We look for a mean nearest-neighbour distance of 2.4470 Å, within 0.0300 Å, among 12 crystals of space group P-6m2. Each candidate is calculated separately. The method is SCAN, the program VASP. Each candidate's mean atomic mass is known in advance. It is listed below.

| candidate | mean atomic mass (u) |
|---|---|
| InAgPb2 | 159 |
| La2AlBiO6 | 61 |
| KCdCClO3 | 35 |
| YSc2AlO6 | 30 |
| Mg4Se3S | 46 |
| TaNbCo6 | 78 |
| Li2CdSn | 61 |
| Li2CdPb | 83 |
| Li2CdGe | 50 |
| Li2CdSi | 39 |
| Ta2CN | 97 |
| InAgPCl | 72 |

We choose the next candidate with a rule from earlier results. For crystals of space group P-6m2, the mean nearest-neighbour distance is mostly larger when the mean atomic mass is higher.

First we calculate Li2CdPb. Its mean nearest-neighbour distance is 2.6948 Å. The result is too high. A crystal with a lower mean atomic mass should help. We choose Li2CdGe, at 50 u, and get 2.4958 Å. The straight line through the last two results reaches the target at a mean atomic mass of about 42 u, and Li2CdSi (39 u) is closest among those left. It gives 2.4601 Å. This crystal meets the target of 2.4470 Å. The search ends after three runs.